**Mean nearest-neighbour distance of Ga4TeSeS2 (single layer) as a function of biaxial strain in its plane, and where it meets the target**

The question here is at which biaxial strain in its plane the mean nearest-neighbour distance of Ga4TeSeS2 (single layer) reaches 2.469 Å, within 0.002 Å. I answered it with r2SCAN calculations in GPAW. Keep in mind that we can run it at 0, +1, +2 and +4 %, and at no other setting.

Starting at 0 %, the result was 2.434 Å. The value so far is too low. Since stretching a crystal usually moves its atoms apart, the next setting belongs on the side that corrects this, so I tried +1 %, which gives 2.443 Å.

A straight line through the last two runs reaches the target at about +3.9 %. The nearest setting available is +4 %, which gave 2.469 Å. That meets the target within the tolerance, so there was no need to go further. In all, the search used three runs.